This section searches 12 crystals of space group R3 for a formation energy of -1.95 eV/atom, within 0.08 eV/atom. Calculations are done individually with VASP, using PBE. Values of mean nearest-neighbour distance for each candidate, from earlier calculations, are listed below.

```json
[
  {"candidate": "LuFeBi2O6", "mean nearest-neighbour distance (Å)": 2.1131},
  {"candidate": "Ti2FeCoO6", "mean nearest-neighbour distance (Å)": 1.9224},
  {"candidate": "LaFeBi2O6", "mean nearest-neighbour distance (Å)": 2.1685},
  {"candidate": "Zn2GeSnS6", "mean nearest-neighbour distance (Å)": 2.4357},
  {"candidate": "HfTiInCuO6", "mean nearest-neighbour distance (Å)": 1.9969},
  {"candidate": "Ag2WSnS6", "mean nearest-neighbour distance (Å)": 2.4169},
  {"candidate": "Co8Si3Ge5", "mean nearest-neighbour distance (Å)": 2.3418},
  {"candidate": "Ti4Si3Ge", "mean nearest-neighbour distance (Å)": 2.6092},
  {"candidate": "RbLiNb2O6", "mean nearest-neighbour distance (Å)": 2.0040},
  {"candidate": "Sc2AlN3", "mean nearest-neighbour distance (Å)": 1.9981},
  {"candidate": "LiTa2AgO6", "mean nearest-neighbour distance (Å)": 2.0088},
  {"candidate": "YGa2InO6", "mean nearest-neighbour distance (Å)": 2.0613}
]
```

Earlier results for crystals of space group R3 show that those with a larger mean nearest-neighbour distance mostly have a higher formation energy. This guides the choice of candidates.

The first candidate is RbLiNb2O6. Its formation energy comes out as -2.57 eV/atom.

The result falls short of the target. The next candidate has a larger mean nearest-neighbour distance: LaFeBi2O6 (2.1685 Å), which gives -1.69 eV/atom.

Fitting a straight line to the last two points, the target corresponds to a mean nearest-neighbour distance near 2.1199 Å. LuFeBi2O6, at 2.1131 Å, is the nearest candidate left and yields -1.79 eV/atom.

The linear estimate is a mean nearest-neighbour distance of about 2.0245 Å. Among the candidates not yet calculated, LiTa2AgO6 is closest with 2.0088 Å. It gives -2.34 eV/atom.

A straight line through the last two results puts the target at a mean nearest-neighbour distance of about 2.0828 Å. Of the remaining candidates, YGa2InO6 comes nearest (2.0613 Å), and it gives -2.12 eV/atom.

Search status: closed, no match. Expected mean nearest-neighbour distance of the wanted crystal: 2.0613 Å to 2.1131 Å, as inferred from the completed runs and the search rule. Untried candidates in this interval: none. Closest result: LuFeBi2O6, with -1.79 eV/atom.